## Finding the thickness of a film with (001) faces at which TiSi2 (Cmcm) reaches a target surface energy

Using LDA in VASP 6.6.1, we search for the thickness of a film with (001) faces at which the surface energy of TiSi2 (Cmcm) equals 1.939 J/m² to within 0.005 J/m². The calculations, however, can be carried out only at 3.5, 5.3, 7.1 and 8.8 Å, so any answer has to come from among these settings.

The search opens with a run at 3.5 Å, which gives 2.044 J/m².

The first run was made at one end of the range of settings, and its value came out too high. Only settings on one side of it are left to try, so we turn next to 5.3 Å, which gives 2.042 J/m².

The last step went in the right direction but not far enough, so we move further on, to 8.8 Å. It gives 1.939 J/m².

That falls within the tolerance, so no further runs are needed, and the search is complete after three runs.